Target: a volume per atom of 11.8 Å³ for Ti4AlSiC2 (Pm), within 0.1 Å³. Calculations with PBEsol in Quantum ESPRESSO search over pressure. Runs can be made at 0, 5, 10, 15 and 20 GPa and at no other settings.

The first run, at 0 GPa, gives 13.1 Å³. The value so far is too high. Since pressure lowers the volume per atom, the next run uses 5 GPa, which gives 12.7 Å³.

A linear estimate from the last two runs puts the target near 16.2 GPa. The closest setting, 15 GPa, yields 12.1 Å³. The last two runs, joined by a straight line, point to about 20.0 GPa. 20 GPa is the closest available and gives 11.8 Å³. That meets the target of 11.8 Å³ within tolerance. The search stops here, after four runs.